The aim is to find the share of Se replaced by Te at which the mean nearest-neighbour distance of ZrHf2Se5S (Cm) reaches 2.71 Å, within 0.01 Å. Calculations with rev-vdW-DF2 in VASP are used to answer this. The choice is limited to 0, 20, 60, 80 and 100 %, because runs were possible only at these settings.

The search begins at 60 %, and the result there is 2.68 Å.
The value is too low. Since a single run does not show the direction, a second run follows at 80 %, giving 2.71 Å.
The result lies close enough to 2.71 Å to count as a match, and the search stopped here.